# Finding the biaxial strain in the (001) plane that gives Ba2TaFeO6 (P4/mmm) a chosen mean nearest-neighbour distance

I want to find the biaxial strain in the (001) plane at which Ba2TaFeO6 (P4/mmm) has a mean nearest-neighbour distance of 2.1526 Å, within 0.0010 Å. For this I use PET-OMat-S in UPET. Runs are possible at -3, -2, -1 and 0 %, and at no other settings.

To start, I take 0 % and get 2.1689 Å.

Since the value is too high and stretching a crystal usually moves its atoms apart, I shift to -1 %. The result there is 2.1607 Å.

From a straight line through the two latest points I estimate about -2.0 %. So I run at -2 %, the nearest setting available, and find 2.1527 Å.

This is near enough to 2.1526 Å, and the search is finished.